**Matching a wanted volume per atom among crystals of space group Cmce**

Candidate by candidate, PBEsol calculations in the unnamed code test 13 crystals of space group Cmce for a volume per atom within 0.80 Å³ of 11.01 Å³. Below, each candidate appears with its known mean atomic mass.

| candidate | mean atomic mass (u) |
|---|---|
| Cd | 112 |
| Cl | 35 |
| Co | 59 |
| B | 11 |
| Mg | 24 |
| H | 1 |
| As | 75 |
| Ga | 70 |
| Cs | 133 |
| Al | 27 |
| Br | 80 |
| CoGe2 | 68 |
| In | 115 |

Earlier data on crystals of space group Cmce suggest that the mean atomic mass and the volume per atom rise together: a higher mean atomic mass mostly comes with a larger volume per atom. The choice of candidates follows this.

In goes first, with a volume per atom of 28.26 Å³.

Too high. We turn to Br, whose mean atomic mass is lower at 80 u, and obtain 30.84 Å³.

Here the rule of thumb fails: Br lands further from the target, and the mean atomic mass proves only a rough guide. The search continues. To bring the value down, we try Co, with a mean atomic mass of 59 u, which is lower. It returns 11.04 Å³.

That matches the target of 11.01 Å³, and the search ends after three runs.